Among 12 point defects in crystals that contain germanium, we want the one that reaches a defect formation energy of 3.275 eV, within 0.300 eV. We compute the defect formation energy with PBE in Quantum ESPRESSO 7.5, one crystal after another.

We know the maximum shift of a host atom of every candidate from earlier calculations. The table shows them.

| candidate | crystal structure | defect | max. shift of a host atom (Å) |
|---|---|---|---|
| Si3GeO8 | Cmmm | O vacancy (site 1 of 3), cell of 23 atoms | 0.450 |
| TiTa2Si4Ge2 | C2 | Si vacancy (next to 2 Ge, 7 Si, 2 Ta and 3 Ti), cell of 26 atoms | 0.129 |
| GeSn | zinc blende | Sn-on-Ge antisite, cell of 32 atoms | 0.128 |
| NiRuGe4 | R-3m | Ni vacancy, cell of 23 atoms | 0.102 |
| PdIrGe | P4/nmm | Ir vacancy, cell of 23 atoms | 0.224 |
| SiGeSn2 | R3m | Sn-on-Ge antisite, cell of 28 atoms | 0.129 |
| HfGeO4 | Cmmm | Ge vacancy, cell of 23 atoms | 0.645 |
| SiGe | Pmma | Si interstitial, cell of 33 atoms | 0.116 |
| Ga4GeO8 | C2/m | O vacancy (next to 2 Ga and 1 Ge), cell of 25 atoms | 0.196 |
| Zr2SiGeO8 | I-4 | Si-on-Zr antisite (site 1 of 2), cell of 24 atoms | 0.382 |
| Si2GeC | P-4m2 | Si-on-Ge antisite, −1% biaxial strain in the (001) plane, cell of 32 atoms | 0.037 |
| MoGe2 | I4/mmm | C interstitial, cell of 28 atoms | 0.237 |

We lean on a trend from earlier results. In point defects in crystals that contain germanium, the ones with a larger maximum shift of a host atom mostly show a higher defect formation energy, and that tells us where to look.

We try the Ir vacancy in PdIrGe first and find 0.458 eV. That is too low, so we pick a crystal with a larger maximum shift of a host atom: the Si-on-Zr antisite in Zr2SiGeO8, at 0.382 Å, which gives 6.447 eV. A straight line through the last two results puts the target at a maximum shift of a host atom of about 0.298 Å. Of the crystals left, the C interstitial in MoGe2 comes nearest, at 0.237 Å, and gives 3.446 eV. That matches what we want, so this crystal is our answer.